### Search among crystals that contain antimony for a given maximum zone-centre phonon frequency without LO shift

Which of these 9 crystals that contain antimony reaches a maximum zone-centre phonon frequency without LO shift of 234 cm⁻¹ within 7 cm⁻¹? Running them in turn with PET-MAD-S 1.6 in UPET. Below is the mean nearest-neighbour distance for every candidate, taken from earlier calculations.

| candidate | structure | mean nearest-neighbour distance (Å) |
|---|---|---|
| AgPdSnSb | P3m1 | 2.7462 |
| LaSb | rock salt | 3.2740 |
| MgAgSb | half-Heusler | 2.8190 |
| GaIn3Sb4 | Pmm2 | 2.7456 |
| Ga2InSbP2 | P3m1 | 2.4700 |
| Cu3SbS4 | I-43m | 2.4752 |
| La2Ga3Ir2Sb3 | Cm | 2.6460 |
| Li2AgSb | Cmcm | 2.7699 |
| Ga4SbAs2P | R3m | 2.4437 |

Earlier results on crystals that contain antimony: as the mean nearest-neighbour distance rises, the maximum zone-centre phonon frequency without LO shift mostly falls. A larger mean nearest-neighbour distance usually means a lower maximum zone-centre phonon frequency without LO shift. This guides which candidate to try.

First calculation, Ga2InSbP2: 348 cm⁻¹. Over target, so larger mean nearest-neighbour distance next. Candidate GaIn3Sb4, mean nearest-neighbour distance 2.7456 Å. Result: 201 cm⁻¹. Linear estimate: mean nearest-neighbour distance near 2.6837 Å. Nearest remaining candidate is La2Ga3Ir2Sb3, at 2.6460 Å. Got 235 cm⁻¹. That matches the target of 234 cm⁻¹. This is the crystal we looked for.